Debye temperature among crystals of space group P-43m that contain nitrogen

The search looked for a Debye temperature of 515 K, within 30 K, among 10 crystals of space group P-43m that contain nitrogen. Each candidate was calculated in turn in UPET at the PET-OMAD-S level.

Earlier calculations had given the volume per atom for each candidate, listed in the table below.

```
candidate  volume per atom (Å³)
Ga4PN3                     13.3
Mg4TiN4                    12.4
Ga4As3N                    19.4
GaB3N4                      7.1
Al4As3N                    19.0
AlB3N4                      7.0
Al4PN3                     12.7
Ga4SbN3                    15.0
InB3N4                      8.0
In3BN4                     12.4
```

Earlier results for crystals of space group P-43m that contain nitrogen showed that those with a larger volume per atom mostly had a lower Debye temperature, and this guided the choice of candidates. The calculation for Ga4SbN3, the starting candidate, gave 413 K. To raise the value, Ga4PN3 was calculated next, its volume per atom being 13.3 Å³ and thus smaller. The result was 528 K. As this crystal met the target of 515 K, it was taken as the result of the search.